**Finding the biaxial strain in the plane normal to [111] that gives AlN (zinc blende) the wanted energy above the undeformed crystal**

Here's a search for the biaxial strain in the plane normal to [111] at which AlN (zinc blende) has an energy above the undeformed crystal of 9 meV/atom (tolerance 1 meV/atom). All runs are r2SCAN, done in the unnamed code. The calculations can only be done at -2.5, -2.08, -1.67, -0.83 and -0.42 %. Any answer has to come from that set.

At -0.42 %, the first calculation comes out at 1 meV/atom. As the value is too low and the energy rises as the crystal is deformed further, the search shifts to -0.83 %. That run gave 2 meV/atom. That moved the right way but not far enough, so the next run is further on, at -1.67 %. It gives 10 meV/atom. This one is inside the tolerance, which ends the search.